**Finding a crystal with a chosen transverse speed of sound among crystals of space group I-42m**

Among 11 crystals of space group I-42m, one with a transverse speed of sound of 2.011 km/s (tolerance 0.030 km/s) is sought. Candidates are calculated one after the other with PET-MAD-S 1.6 in UPET 0.3.1. Known values of the mean atomic mass for the candidates are collected in this table.

```
candidate   mean atomic mass (u)
BeAg2PbS4                   70.0
Zn2AlAgSe4                  72.7
Cu2AgPSe4                   72.7
Cu2HgSiSe4                  84.0
TiTl2CdTe4                 134.9
Cu2AgAsSe4                  78.2
LiAlCd2Se4                  71.8
BeAg2GeS4                   53.2
Mg2GaAgS4                   44.3
Cu2AgSbSe4                  84.1
TiAg4S4                     67.5
```

In earlier results for crystals of space group I-42m, crystals with a higher mean atomic mass were mostly found to have a lower transverse speed of sound. This is taken into account when selecting the next candidate. A first calculation, for BeAg2GeS4, yields 2.437 km/s. To bring the value down, we go to a higher mean atomic mass. The candidate Cu2HgSiSe4, at 84.0 u, gives 2.019 km/s. This is the crystal that was looked for, so the search ends here.